The question is which of 12 crystals that contain lutetium has a density of 5.663 g/cm³, within 0.200 g/cm³. The density is calculated for one candidate at a time with MACE-MPA-0 in MACE 0.3.16.

The following table lists each candidate with its mean atomic mass.

```
candidate             structure  mean atomic mass (u)
LuYO3                        Cm                 62.37
Ba2LuTaO6                P4/mmm                 72.66
LaLuO3         cubic perovskite                 72.38
Lu2ZnO4                  I4/mmm                 68.47
Lu4ScAl2GaO12                R3                 53.03
Lu2CdS4                  spinel                 84.37
LuY3Si6N8O6                  Cm                 34.09
Lu4CoNiPt2Sb4               R3m                141.23
LuScTa2O8                    C2                 59.15
LuY3Al2O9                  P31m                 42.64
La5LuO9                      R3                 67.57
LuGa2InO6                    R3                 52.52
```

Earlier results for crystals that contain lutetium show a trend. Those with a higher mean atomic mass mostly have a higher density. This guides the choice of candidate.

The calculation for LuScTa2O8 comes first. Its density is 8.412 g/cm³. The target is lower. Hence LuY3Al2O9 is tried, whose mean atomic mass is lower at 42.64 u. Its value is 5.495 g/cm³. This crystal is the one that was looked for.